Identifying a crystal with a specified effective electron mass among crystals that contain scandium

The question is which of 10 crystals that contain scandium has an effective electron mass within 0.030 mₑ of 1.849 mₑ. PBE calculations in Quantum ESPRESSO 7.5 are done for one candidate at a time.

The table below lists the band gap of each candidate, taken from earlier calculations.

| candidate | band gap (eV) |
|---|---|
| Sc5InN6 (Cmmm) | 0.42 |
| Sc10GaInN12 (C2/m) | 0.47 |
| Sc2Al3GaIn2O12 (R3) | 3.32 |
| BaSc2SnO6 (R3) | 2.91 |
| LuScTa2O8 (Imm2) | 3.27 |
| YScGa4N6 (Cm) | 2.56 |
| LuScTa2O8 (P2) | 4.15 |
| LaScGa2O6 (P4/mmm) | 1.85 |
| Mg2ScTaO6 (Fm-3m) | 1.06 |
| ScGaO3 (R32) | 3.68 |

The choice was guided by earlier results for crystals that contain scandium, in which a larger band gap mostly comes with a larger effective electron mass.

For the first candidate, BaSc2SnO6, the result is 0.548 mₑ. Too low a value calls for a larger band gap. The next candidate, LuScTa2O8 (P2) with 4.15 eV, gives 1.860 mₑ. The search ends here, as this crystal fits the target. In total, two runs were made.